At which thickness of a film with (110) faces does the electron affinity of ZnO (zinc blende) come to 4.8 eV, within 0.1 eV? We answer this with calculations using LDA in CP2K. Before these calculations, we relax the crystal structures with PBE. The setup permits runs at 4.9, 6.5, 8.2 and 9.8 Å. No intermediate or further settings enter the calculation.

Starting at 8.2 Å, we find 5.2 eV. The result exceeds the target. We test 9.8 Å to learn which way the value moves and get 5.3 eV.

The last step goes the wrong way, so we move to 6.5 Å, on the other side. It gives 5.1 eV. Not far enough yet. The next run goes on to 4.9 Å and returns 4.8 eV. That meets the tolerance, so no further run is needed.